**Li2TiGeO5 (P4/nmm): setting the density by pressure**

Calculations with PET-OMat-S, run in UPET 0.3.1, are used to find the pressure at which Li2TiGeO5 (P4/nmm) has a density of 3.534 g/cm³ to within 0.020 g/cm³. The available settings are limited to 0, 5, 10 and 15 GPa.

Starting at 10 GPa gives 3.904 g/cm³. So far the value is too high. It is known that pressure raises the density. Accordingly, 0 GPa is tried next and gives 3.546 g/cm³. The result is close enough to the target, and no further runs are needed.